The aim is to identify the strain along a shortest lattice vector under uniaxial stress for which the band gap of Bi2Sb2Te5Se (single layer) equals 0.62 eV to within 0.01 eV. This is addressed by calculations with PySCF 2.15.1 at the RPBE level. All calculations were performed on structures previously relaxed with PBEsol. Only the settings 0, +0.75, +1.5 and +3 % could be sampled in the runs.

The initial run is performed at 0 % and gives 0.79 eV.

A value that was too high was obtained at the extreme setting used first, so that only one side of the range was left to be searched. The calculation with +1.5 % gave 0.72 eV.

A linear estimate from the last two runs places the target at about +3.64 %. The calculation is therefore performed at +3 %, the closest available setting, and yields 0.62 eV.

The result therefore agrees with the target of 0.62 eV within the tolerance, so no further runs were made. In total, three runs were required.

All runs described above are listed in the following table in the order in which they were performed.

| strain (%) | band gap (eV) |
|---|---|
| 0 | 0.79 |
| 1.5 | 0.72 |
| 3 | 0.62 |